## Finding a crystal with a target Fermi velocity among crystals of space group P4mm

Among 12 crystals of space group P4mm, we search for one with a Fermi velocity of 2.741 ×10⁵ m/s, within 0.070 ×10⁵ m/s, calculating each candidate in turn with PBEsol in GPAW.

Each candidate's volume per atom comes from earlier calculations and appears in the table below.

```
candidate  volume per atom (Å³)
TiVMnFe                   12.01
TiTaW2                    16.17
Ti2CuRu                   14.07
Al2CoAg                   14.11
HfAlCoRh                  14.35
CrFeNi2                   10.66
NbAlCoRh                  13.42
MgZrInRu                  18.65
NbAlCuAg                  14.99
ZnFeCuMo                  12.85
ZrTaZnPt                  16.98
TiTaZnPt                  15.61
```

Earlier results for crystals of space group P4mm show that those with a larger volume per atom mostly have a higher Fermi velocity as well. This trend guides the choice of candidates.

First up is HfAlCoRh, yielding 3.597 ×10⁵ m/s. Since the value lies above the target, we choose TiVMnFe for its smaller volume per atom, 12.01 Å³. Its result is 3.490 ×10⁵ m/s. That is too high, so we pick a crystal with a smaller volume per atom: CrFeNi2, with 10.66 Å³. It gives 2.794 ×10⁵ m/s. With that, the search finds its crystal and ends.